**Biaxial strain in the (11-20) plane required for a target minimum direct gap in HgSe (P3_221)**

The biaxial strain in the (11-20) plane that brings the minimum direct gap of HgSe (P3_221) to 1.288 eV ± 0.010 eV is sought, using r2SCAN+D3(BJ)-ATM in the unnamed plane-wave code. The answer must come from runs at -1.5, 0, +1.5 and +3 %, since these are the only settings that can be computed.

Starting at 0 % gives 1.214 eV. The value is below target. To find the direction, the next run is at +1.5 %: 1.264 eV. Continuing in the same direction to +3 % gives 1.324 eV. Look at +1.5 % and +3 %. No other setting lies between them. The target of 1.288 eV falls between their results. But both results miss the tolerance. So the search ends with +1.5 % as the closest, at 1.264 eV. Drawing a straight line between the two results gives about +2.1 %.

Below, the runs appear in the order in which they were made, with their results.

| strain (%) | minimum direct gap (eV) |
|---|---|
| 0 | 1.214 |
| 1.5 | 1.264 |
| 3 | 1.324 |